The volume per atom of ZrCu (CsCl type) is to be brought to 17.22 Å³, within 0.04 Å³, by adjusting the biaxial strain in the (111) plane. All runs use PET-OMat-S in UPET. Results can be obtained at -2, -1, 0, +1 and +2 %. Intermediate or additional settings are not available.

The run at 0 % returns 17.40 Å³. At this stage the result is too high. It is known that stretching a crystal usually gives it more volume. The search therefore moves to -1 %, where the value is 17.22 Å³. With this result inside the tolerance, the search stops.